At which biaxial strain in the (0001) plane does AlGaSbAs (P3m1) have a maximum zone-centre phonon frequency without LO shift of 314 cm⁻¹? A deviation of up to 2 cm⁻¹ is accepted. The search uses PET-OMat-S calculations run in UPET 0.3.1. Runs are possible only at the following settings: -1.6, -0.8, 0, +0.8 and +1.6 %.

The first setting is −0.8 %. It yields 320 cm⁻¹. The value is too high. A single run cannot show the direction. So a second run is made at +0.8 %, giving 305 cm⁻¹. The last two results define a straight line. It meets the target near −0.16 %. The next run is at 0 %, the nearest available setting, and gives 313 cm⁻¹. This value is within the tolerance around the target of 314 cm⁻¹. The search is complete after three runs.